Finding the biaxial strain in the (001) plane that gives PbTiO3 (I4/m) a chosen in-plane stress

We want to find the biaxial strain in the (001) plane at which PbTiO3 (I4/m) has an in-plane stress of 1.0 GPa, with a tolerance of 0.1 GPa. To do this, we run PBE calculations in VASP at several settings. Keep in mind that the search is limited to the settings -1.5, -0.75, +0.75 and +1.5 %, because runs can only be carried out at these.

The first run, at +0.75 %, gives 0.6 GPa. The result so far is too low. Since more stretching needs more tensile stress, the next setting should lie on the side that corrects this, so we ran +1.5 %, which gave 1.1 GPa. The value is within the tolerance, which completes the search after two runs. An interpolation between the runs suggests that about +1.350 % would give exactly 1.0 GPa.